The target is a formation energy of -2.41 eV/atom, with a tolerance of 0.10 eV/atom. There are 10 crystals of four elements to choose from. We calculate them one at a time, with r2SCAN in VASP 6.6.1. We already know the mean atomic mass of each candidate. They are shown in the table below.

<table>
<tr><th>candidate</th><th>mean atomic mass (u)</th></tr>
<tr><td>ZnCdSeS (Pmm2)</td><td>72.21</td></tr>
<tr><td>Sc2SnPbO6 (R3)</td><td>51.18</td></tr>
<tr><td>AgAu2PSe4 (I-42m)</td><td>106.08</td></tr>
<tr><td>ZrRuPb2O6 (P4/mmm)</td><td>70.27</td></tr>
<tr><td>In3Ni2Au3Pd4 (P3m1)</td><td>123.20</td></tr>
<tr><td>Y3AlInN5 (Cm)</td><td>47.86</td></tr>
<tr><td>Li4TiCO6 (C2)</td><td>15.30</td></tr>
<tr><td>KLaZr2O6 (Amm2)</td><td>45.64</td></tr>
<tr><td>ZrNbPb2O6 (P4mm)</td><td>69.45</td></tr>
<tr><td>TaWCN (R3m)</td><td>97.70</td></tr>
</table>

We can use earlier results for crystals of four elements. In these, a higher mean atomic mass usually comes with a higher formation energy. So the mean atomic mass helps us choose.

Let us begin with In3Ni2Au3Pd4. Its formation energy is -0.25 eV/atom. The result is above what we want. We turn to ZrNbPb2O6, which has a lower mean atomic mass of 69.45 u. Its calculation gives -2.46 eV/atom. So this crystal matches the target of -2.41 eV/atom. We can stop the search now.